# Screening crystals that contain lead for a given formation energy

Among 12 crystals that contain lead, one with a formation energy of -0.48 eV/atom, within 0.06 eV/atom, is sought. Calculations use PET-OMat-S in UPET, for one candidate at a time. Earlier calculations provide the mean nearest-neighbour distance for each candidate, as listed in the table.

```
candidate,structure,mean nearest-neighbour distance (Å)
ZrCu2PbTe4,Pm,2.69
Cs2CdPbBr5Cl,P4/mmm,3.07
NdSn2Pb,P4/mmm,3.42
SrLi4Pb3N4,I-42m,2.17
Mn6GePb,P4/mmm,2.57
GeSn3Pb4,P2,2.84
TiCuPbH6,F-43m,1.88
Cs2GePbBr6,P4/mmm,3.09
YZnPb,Imma,2.99
Ta2SiGe4Pb,P-42m,2.52
Ge3PbTe2SeS,Pm,2.71
BaZrGa2Pb2,Amm2,2.99
```

In earlier results for crystals that contain lead, the mean nearest-neighbour distance and the formation energy mostly move in opposite directions. A larger mean nearest-neighbour distance thus points to a lower formation energy. This guides the choice.

For TiCuPbH6, the first candidate, the formation energy is 0.23 eV/atom. This is too high. So a crystal with a larger mean nearest-neighbour distance is next: Ta2SiGe4Pb, with a mean nearest-neighbour distance of 2.52 Å. It gives 0.64 eV/atom. The calculation for Ta2SiGe4Pb moved away from the target. So the rule based on the mean nearest-neighbour distance does not always hold. The search proceeds. Since the result is too high, NdSn2Pb comes next. Its mean nearest-neighbour distance of 3.42 Å is larger. The calculation gives -0.45 eV/atom. The crystal matches the target within the tolerance. The search ends.